The question here is at which biaxial strain in the (001) plane the minimum direct gap of Sr2ZrTiO6 (P4/mcc) reaches 2.372 eV, to within 0.010 eV. We answer it with optB88-vdW calculations in SIESTA. The available settings are 0, +1, +2 and +3 %. Any answer therefore has to be one of these values.

At +1 %, the starting point, the calculation yields 2.508 eV.

The result lies above the target, but from a single run the right direction is unknown. A run at 0 % gives 2.576 eV.

A straight line through the last two runs reaches the target at about +3.0 %. The nearest available setting is +3 %, which gives 2.377 eV.

This result meets the target within the tolerance, so we stopped the search at this point.

For reference, all of these runs are collected in the following table, in the order they were carried out.

```
strain (%)  minimum direct gap (eV)
1                             2.508
0                             2.576
3                             2.377
```